Question: which of 16 crystals that contain oxygen has a band gap of 6.08 eV, within 0.20 eV? The band gap is calculated for one candidate at a time with r2SCAN in the unnamed code. Below are the candidates with their mean nearest-neighbour distance, obtained in earlier calculations.

```
candidate	structure	mean nearest-neighbour distance (Å)
AuBiO2	P4mm	2.28
CsPH2O4	P2_1/m	1.47
Ba2LaTaO6	P4/mmm	2.27
VWO4	P2_1/m	1.91
TiSiO4	I-4m2	1.79
Y6O	P-31m	2.45
Sr3HfTi2O9	P4/mmm	2.13
Sc2O3	R3m	2.05
ScAuO2	P6_3/mmc	2.06
KNb2BiO6	Fm-3m	2.18
Si3SnO8	R3m	1.63
Ca2TiSnO6	Pmm2	2.02
Li2PtO2	Immm	1.96
ZrHfMo2O8	C222	2.03
MgO	Pm-3n	1.97
HfGeO4	P2_1/c	1.92
```

For crystals that contain oxygen, earlier results link a larger mean nearest-neighbour distance to a smaller band gap in most cases. The choice of candidates follows that trend. A first calculation for ZrHfMo2O8 returns 0.00 eV. Too low. Moving to a smaller mean nearest-neighbour distance, the next candidate is CsPH2O4 (1.47 Å), which gives 5.98 eV. That matches the target of 6.08 eV, and the search ends after two runs.